### Which of the crystals that contain oxygen has the wanted band gap?

We look for a crystal among 11 crystals that contain oxygen whose band gap is 5.7 eV, within 0.2 eV. The band gap is calculated with LDA, using ABINIT 10.8.3, for one candidate after the other. Before these calculations, the structures had been relaxed with another method, r2SCAN.

Before the search begins, the mean atomic mass is known for every candidate. The table lists these values.

```
candidate   structure  mean atomic mass (u)
SiGeO4           P321                    27
Hf3SnPb2O9     P4/mmm                    81
CaWO4          I4_1/a                    48
Cs6CuAgO2       P-6m2                   100
LiBO2          P2_1/c                    12
Li2W2O7           P-1                    45
SiO2           P3_121                    20
ZnCuO2           P3m1                    40
AlPb2BiO6       Fm-3m                    75
TaNbO5         Pmc2_1                    51
MgZnCd2O4          Pm                    47
```

Earlier results for crystals that contain oxygen show that those with a higher mean atomic mass mostly have a smaller band gap. We use this to guide the choice of the next candidate.

First, we calculate AlPb2BiO6. The result is 0.0 eV.

Since the result is below the target, we look for a lower mean atomic mass. LiBO2, at 12 u, gives 5.6 eV.

With a result this close to 5.7 eV, this crystal is the answer, found after two runs.